### Searching among films with (010) faces for a target ionisation energy

To find a crystal with an ionisation energy of 4.670 eV, within 0.080 eV, among 11 films with (010) faces, the candidates are calculated successively with PBEsol in VASP 6.6.1. Prior to these calculations, all structures were relaxed with PBE. The band gap of each candidate is known from earlier calculations and is listed below.

<table>
<tr><th>candidate</th><th>crystal structure</th><th>film</th><th>band gap (eV)</th></tr>
<tr><td>Ga2S3(010)</td><td>Cc</td><td>13.1 Å</td><td>1.7</td></tr>
<tr><td>HfO2(010)</td><td>Pca2_1</td><td>5.0 Å</td><td>3.4</td></tr>
<tr><td>Ga3AlAs4(010)</td><td>Cm</td><td>8.1 Å</td><td>1.4</td></tr>
<tr><td>YSc2N3(010)</td><td>Immm</td><td>4.7 Å</td><td>0.4</td></tr>
<tr><td>YIn2N3(010)</td><td>Immm</td><td>9.7 Å</td><td>0.3</td></tr>
<tr><td>GaIn2SbAs2(010)</td><td>Imm2</td><td>13.1 Å</td><td>0.4</td></tr>
<tr><td>MgZnO2(010)</td><td>C2/m</td><td>7.6 Å</td><td>0.7</td></tr>
<tr><td>AlGaSe3(010)</td><td>Cc</td><td>13.7 Å</td><td>1.4</td></tr>
<tr><td>TlAgTe(010)</td><td>Pnma</td><td>7.4 Å</td><td>0.9</td></tr>
<tr><td>Si7Ge(010)</td><td>Cmm2</td><td>9.5 Å, H-capped</td><td>0.6</td></tr>
<tr><td>MgZn2O3(010)</td><td>–</td><td>15 Å, Zn at the surface</td><td>1.5</td></tr>
</table>

Previous results for films with (010) faces indicate that the ionisation energy is mostly higher where the band gap is larger. This relation informs the selection.

1. The first calculation, for Ga2S3(010), gives an ionisation energy of 6.148 eV.
2. Being too high, this value points to a crystal with a smaller band gap. YSc2N3(010), with 0.4 eV, is calculated next and gives 3.180 eV.
3. On a linear estimate, the target should be met at a band gap near 1.1 eV. TlAgTe(010), with a band gap of 0.9 eV, is the nearest of the remaining crystals and gives 4.712 eV.

The result matches the target of 4.670 eV, so this crystal is the one sought.